Finding the share of Ge replaced by Si that gives Ge2AsP (single layer) a desired electron affinity

We want to find the share of Ge replaced by Si at which Ge2AsP (single layer) has an electron affinity of 3.72 eV, to within 0.01 eV, using PBE calculations in GPAW with local orbitals. Calculations are available only at the following settings: 0, 16.7, 50 and 100 %.

A first calculation at 16.7 % yields 3.68 eV.
Being below the target, this result calls for a second run to find the trend. At 100 % we obtain 3.58 eV.
The result moved the wrong way, so the next run lies on the other side, at 0 %, and gives 3.72 eV.
This is close enough to 3.72 eV to end the search, which took three runs in total.